**Step by step: setting the formation energy of Mg3As2 (Pn-3m) with the share of As replaced by Sb**

For Mg3As2 (Pn-3m), we want to find the share of As replaced by Sb at which the formation energy comes to −0.45 eV/atom, within 0.01 eV/atom. We answer this with calculations using PET-OMat-S in UPET. It helps to know from the start that runs are possible only at 0, 25, 50, 75 and 100 % and at no setting in between.

The search starts at 50 %, where the result is −0.35 eV/atom. This is too high. From one run alone we cannot tell which way to move, so a second run is made at 25 %. It gives −0.40 eV/atom.

A linear estimate from the last two runs puts the target at about 0 %. The nearest setting we can use is 0 %, which gives −0.45 eV/atom. That result lies within the tolerance, and we can stop here. The search took three runs.